# Candidates among point defects in crystals that contain selenium for a chosen change in volume per atom

This entry records a search among 13 point defects in crystals that contain selenium for one with a change in volume per atom of 3.9 %, within 0.2 %. Candidates are calculated one after another with PBE+D3(BJ), using the unnamed plane-wave code. The distance to the site's neighbours of each candidate, known from earlier calculations, is listed below.

| candidate | crystal structure | defect | mean distance to neighbours (Å) |
|---|---|---|---|
| W2Mo2Se7S | Cm | P-doped, cell of 24 atoms | 2.400 |
| TaSe2 | P6_3/mmc | Bi-doped, cell of 24 atoms | 2.815 |
| Pt3SnSe6S2 | P3m1 | As-doped, cell of 48 atoms | 2.516 |
| HfSe2 | CdI2 type | Cl-doped, cell of 27 atoms | 2.684 |
| TaSnSe2S2 | Pm | Cl-doped, cell of 24 atoms | 2.770 |
| WTeSe | P-6m2 | Bi-doped, cell of 24 atoms | 3.036 |
| NbWSe4 | P-6m2 | V-doped, cell of 24 atoms | 2.499 |
| Ti4Te3Se3S2 | P3m1 | Br-doped, cell of 36 atoms | 2.641 |
| Zr3Se4S2 | P-3m1 | P-doped, cell of 36 atoms | 2.549 |
| Al3Tl3TeSe5 | Cm | Ti-doped, cell of 36 atoms | 2.600 |
| ZrHf2Se6 | C2/m | Bi-doped, cell of 54 atoms | 3.033 |
| ReMoSe2S2 | Cm | N-doped, cell of 24 atoms | 2.015 |
| TiSnSe3S | Pm | 12.5% Sc | 2.659 |

Candidates are picked using a trend seen in earlier results for point defects in crystals that contain selenium, where a larger distance to the site's neighbours mostly goes with a larger change in volume per atom.

The search starts with Ti-doped Al3Tl3TeSe5, which gives -0.7 %. Too low, so Bi-doped WTeSe is chosen next for its larger distance to the site's neighbours of 3.036 Å. Its result is 6.2 %. A linear estimate from the last two results points to a distance to the site's neighbours of roughly 2.891 Å. The closest remaining candidate is Bi-doped TaSe2, at 2.815 Å, which gives 4.0 %. The search is complete after three runs, as this is the crystal sought.